### Step by step: choosing the biaxial strain in the (11-20) plane for a wanted minimum direct gap in LiTaO3 (R3c)

We searched for the biaxial strain in the (11-20) plane at which LiTaO3 (R3c) had a minimum direct gap of 5.54 eV, allowing a deviation of 0.02 eV. All runs used HSE06@PBE in GPAW 26.7.0. As a first step, done beforehand, the crystal structures had been relaxed with PBEsol. We restricted ourselves to -2.4, -1.2, 0, +1.2 and +2.4 %, because no calculations could be carried out at any other setting.

As a starting point we chose 0 %. The result was 5.77 eV.

Too high. One run did not tell us the direction, so we made a second one at −2.4 % and got 5.90 eV.

Because the last step went the wrong way, we turned around and tried +2.4 %. The result was 5.55 eV.

Since this was close enough to the target of 5.54 eV, no further runs were needed.